# Sifting through crystals that contain silicon for a given minimum direct gap

The search here runs through 9 crystals that contain silicon, looking for a minimum direct gap of 3.120 eV within 0.100 eV. Each candidate is calculated in turn with PBE, using GPAW.

For every candidate, the volume per atom is known from previous calculations:

```
candidate,volume per atom (Å³)
Sr2TiSi2O8 (P4bm),14.2
Si5Ge6Pb (C2),23.5
SiO2 (P6_3/mmc),17.6
Si3Sn (P-4m2),23.9
SiGe2SnO8 (P-1),10.0
SiGe2PbO8 (C2),16.3
Si4GeC5 (R3m),10.9
SiGe2 (Pmn2_1),22.7
Si2Sn (Imm2),25.1
```

Previous results offer a hint for crystals that contain silicon: where the volume per atom is larger, the minimum direct gap is mostly smaller.

First up is SiGe2, with a result of 0.619 eV.

Below the target, then. Next in line is SiGe2PbO8, chosen for its smaller volume per atom of 16.3 Å³, and it gives 1.709 eV.

To bring the value up, a crystal with a smaller volume per atom is chosen: Si4GeC5, at 10.9 Å³. It gives 3.091 eV.

This is the crystal the search was looking for, found after three runs.